Calculations with PET-MAD-S 1.6 in UPET 0.3.1 are used to answer one question: at which strain along [001] under uniaxial stress does TiGe2O6 (C2) reach a uniaxial stress of -1.6 GPa, within 0.2 GPa? Only a fixed set of settings can be run: -3, -1.5, +1.5 and +3 %.

At +3 %, the starting point, the value comes out as 1.6 GPa. Here the result is too high. Since more stretching needs more tensile stress, we can tell where to look rather than guess. The next run uses -1.5 %, and it yields -0.8 GPa.

Following the straight line through the last two runs leads to about -3.0 %. So the next run is at -3 %, which yields -1.6 GPa. That is close enough to -1.6 GPa, and we can stop here.